The target was a minimum direct gap of 4.934 eV, with a tolerance of 0.200 eV, and the candidates were 11 crystals that contain tin. Each run used HSE03 in VASP 6.6.1 and covered a single candidate. The calculations started from structures that had been relaxed with PBEsol. For every candidate, the mean atomic mass had been known beforehand. The table below gave it.

| candidate | structure | mean atomic mass (u) |
|---|---|---|
| TiSn2Pb3O9 | Pm | 70.06 |
| Si2SnO6 | C222 | 30.10 |
| ZnSnSb2 | I-42d | 106.90 |
| CeSnO4 | C2/c | 53.80 |
| Si3Ge2Sn | P3m1 | 58.04 |
| SnPb6S7 | R-3 | 113.31 |
| ZrSi3Sn2O12 | P1 | 33.60 |
| SrTi2SnO6 | P4mm | 39.81 |
| Si2GeSnO8 | P-4m2 | 31.29 |
| SnPb6Se7 | R-3 | 136.76 |
| BaSnO3 | cubic perovskite | 60.81 |

For crystals that contain tin, earlier results indicated that a higher mean atomic mass mostly went with a smaller minimum direct gap. We used this to choose among the candidates.

Starting with ZrSi3Sn2O12, we found a minimum direct gap of 3.901 eV.

Since the value was below the target, the search moved to a lower mean atomic mass with Si2SnO6, at 30.10 u, which gave 4.835 eV.

This crystal met the target within the tolerance, and the search ended after two runs.